The question is at which share of Sc replaced by Ti the distance to the site's neighbours of ScAl3 (Cu3Au type) reaches 2.8314 Å, within 0.0020 Å. We answer it with PBEsol calculations in the unnamed plane-wave code. The available runs are at 0, 6.25, 12.5 and 25 % only.

We start at 0 % and get 2.8792 Å.

The first run used an end of the available range and gave a value above the target. Only settings on one side remain, so 12.5 % is run next. It gives 2.8375 Å.

Right direction, too short a step. At 25 %, further on, we get 2.8306 Å.

This is close enough to 2.8314 Å, within the tolerance. The search ends after three runs.